The question here is at which strain along [11-20] under uniaxial stress the volume per atom of Ta2NbCo9 (P-3m1) reaches 12.12 Å³, within 0.01 Å³. We answer it with PET-OMat-S calculations in UPET 0.3.1. The settings we can run are -1.5, 0, +1.5 and +3 %, and those are the only ones available to us.

A first run at -1.5 % gives 11.95 Å³.

The value so far is too low. We know that stretching a crystal usually gives it more volume, so the next setting should be on the side this points to. That is +1.5 %, and it gives 12.12 Å³. That is within the tolerance, and the search stops after two runs.